### Finding a wanted minimum direct gap among crystals that contain scandium

Which of 11 crystals that contain scandium has a minimum direct gap of 2.32 eV, within 0.07 eV? You calculate the minimum direct gap for one candidate at a time with rev-vdW-DF2 in Quantum ESPRESSO.

The following table shows, for each candidate, the volume per atom that earlier calculations report.

\begin{tabular}{lr}
\hline
candidate & volume per atom (Å³) \\
\hline
ScN (zinc blende) & 14.42 \\
Sc3GeSbSe7 (P3m1) & 24.52 \\
Sc4PbTe7 (P-3m1) & 30.60 \\
Sc3SbTe4Se2 (Pm) & 28.30 \\
Sc6Sn3Te11Se (Cm) & 30.27 \\
Sc2GeSb2Te7 (P-3m1) & 30.83 \\
ScBN2 (P3m1) & 9.26 \\
Sc4CdTe7 (P-3m1) & 29.57 \\
ScGe2BiTe5 (P3m1) & 29.69 \\
Sc2GeSb2S7 (P-3m1) & 22.44 \\
ScB2N3 (R-3c) & 10.01 \\
\hline
\end{tabular}

For crystals that contain scandium, previous calculations show that volume per atom and minimum direct gap mostly move in opposite directions. A larger volume per atom thus points to a smaller minimum direct gap, and we choose accordingly. The first candidate is ScB2N3, and its minimum direct gap comes out as 1.17 eV. Too low, so you choose ScBN2, whose volume per atom is smaller at 9.26 Å³. The calculation gives 2.35 eV. The value is close enough to 2.32 eV, so this crystal is the answer.